Using PBE in GPAW 26.7.0, runs on ZnCdSeS (P3m1) are made at several values of biaxial strain in the (0001) plane until the minimum direct gap comes to 0.65 eV, within 0.01 eV. No settings other than -1, 0, +1 and +2 % could be computed in this series.

At 0 %, the result was 0.60 eV. The value falls short of the target, and one run alone does not indicate the direction. A second run at -1 % gave 0.56 eV. A linear estimate from the last two results places the target near +1.3 %. The run at +1 %, the closest setting available, gave 0.63 eV. The last two results, joined by a straight line, indicate roughly +1.6 %. At +2 %, the closest setting, the result was 0.65 eV. The result agrees with the target of 0.65 eV within the tolerance, so no further runs are needed. The search took four runs.